The aim is to find the pressure for which Pt (fcc) has a density of 21.236 g/cm³, with a tolerance of 0.020 g/cm³. Each run is a calculation with PET-OMat-S in UPET 0.3.1. Keep in mind that runs exist for 0, 1.5, 3 and 6 GPa only.

Starting at 0 GPa, we obtain 20.731 g/cm³. Given that the value is too low and that pressure raises the density, the appropriate next setting is 3 GPa. It yields 20.954 g/cm³. The last two runs, joined by a straight line, point to about 6.8 GPa. The nearest available setting is 6 GPa. It gives 21.223 g/cm³. This meets the target within the tolerance. In total the search took three runs.